Finding the pressure that gives O (C2/m) a desired lattice parameter a

At which pressure does the lattice parameter a of O (C2/m) come to 7.9133 Å, within a tolerance of 0.0200 Å? To answer this, a series of PBEsol+D3(BJ) calculations was run in SIESTA 5.4.2. Calculations are available only at 0, 1.5, 3, 4.5 and 6 GPa, so the answer can be given only in terms of these settings.

Starting at 0 GPa, the first run returns 8.1549 Å. It is established that pressure usually shortens the lattice parameters. As the value found up to this point is too high, the search continued at 1.5 GPa, where the calculation gave 7.9712 Å. Continuing in the same direction, since the last step did not go far enough, the next run at 4.5 GPa gives 7.7791 Å. A straight line through the last two runs reaches the target at about 2.4 GPa. The nearest available setting is 3 GPa, which gives 7.8597 Å. The search ends without a setting that meets the tolerance. The target of 7.9133 Å lies between the results at the neighbouring settings 1.5 GPa and 3 GPa, yet neither comes close enough, the nearer being 3 GPa with 7.8597 Å. A straight line between the two results would reach the target at about 2.3 GPa.